This search goes through 11 sheets that contain tellurium, one at a time, until one shows an interlayer binding energy of 0.105 J/m² within 0.007 J/m². Method: LDA in CP2K.

From earlier calculations, layer spacing for each candidate is as follows.

```
candidate	form	layer spacing (Å)
Sc2GeTe2Se2	turned 180°, Se over Se	13.630
Bi2Te3	parallel, Te over Bi	10.479
InTe	turned 180°, Te over a hollow	8.566
VTe2	parallel, Te over a hollow	6.663
MoTeSe	turned 180°, Te over Mo	6.658
TiTeSe	parallel, Se over Te	6.921
GaInTe2	parallel, Te over a hollow	8.506
BiSbTeSe2	parallel, Se over Se	10.602
GeBi2Te4	parallel, Te over Te	14.905
MoTe2	parallel, Te over Te	7.753
TiTe2	parallel, Te over a deeper Te	6.497
```

In sheets that contain tellurium, layer spacing is a useful guide, since earlier results mostly pair a larger layer spacing with a lower interlayer binding energy.

First candidate: TiTe2, with an interlayer binding energy of 0.309 J/m². That is too high, so the next candidate should have a larger layer spacing: GeBi2Te4, with 14.905 Å, which gives 0.111 J/m². Found after two runs: this crystal is within the tolerance of the target value.